## Searching among crystals that contain antimony for a wanted effective hole mass

The question here was which of the 8 crystals that contain antimony reaches an effective hole mass of 0.16 mₑ to within 0.03 mₑ. I used PBE in the unnamed code and calculated the candidates one after the other.

I started from earlier calculations of the band gap, which I collected for all candidates in this table:

<table>
<tr><th>candidate</th><th>band gap (eV)</th></tr>
<tr><td>Sb2Te2S (P2_1/m)</td><td>0.40</td></tr>
<tr><td>Al3Ga3Sb2As4 (Cm)</td><td>0.46</td></tr>
<tr><td>Al2InSbP2 (P3m1)</td><td>0.43</td></tr>
<tr><td>Al4SbAsP2 (Amm2)</td><td>0.54</td></tr>
<tr><td>KSbSe2 (P2/c)</td><td>1.15</td></tr>
<tr><td>Al4SbAs2P (Pmm2)</td><td>0.77</td></tr>
<tr><td>LiSbS3 (R3c)</td><td>0.51</td></tr>
<tr><td>Sb4Te4SeS (Pm)</td><td>0.33</td></tr>
</table>

Earlier results for crystals that contain antimony show that those with a larger band gap mostly have a larger effective hole mass. I used this to guide my choice.

My first calculation was for Sb2Te2S, with a result of 0.20 mₑ.

This was too high, so I chose a crystal with a smaller band gap next: Sb4Te4SeS, whose band gap is 0.33 eV. It gave 0.18 mₑ.

That meets the target of 0.16 mₑ within the tolerance, so this is the crystal I wanted, found after two runs.